A series of PET-MAD-S 1.6 calculations with UPET was used to identify the share of Ge replaced by Si at which the formation energy of HfRhGe (P-62m) comes to -0.9543 eV/atom, within 0.0100 eV/atom. Calculations are available only at the following settings: 0, 33.3, 66.7 and 100 %.

The search started at 0 % with a result of -0.9302 eV/atom. A value above the target at the limiting setting restricted the search to the settings on the opposite side. Accordingly, 66.7 % was chosen for the second run, and it gave -1.0546 eV/atom. The runs at 0 % and 66.7 % enclose the target, and the next run, at 33.3 %, gives -0.9911 eV/atom. Although the target of -0.9543 eV/atom is bracketed by the results at the adjacent settings 0 % and 33.3 %, neither result lies within the tolerance. Of the two, 0 % comes closest, giving -0.9302 eV/atom. Interpolating linearly between them places the target near 13 %.

The calculations described above are listed in the following table in the order in which they were performed.

```
share replaced (%),formation energy (eV/atom)
0,-0.9302
66.7,-1.0546
33.3,-0.9911
```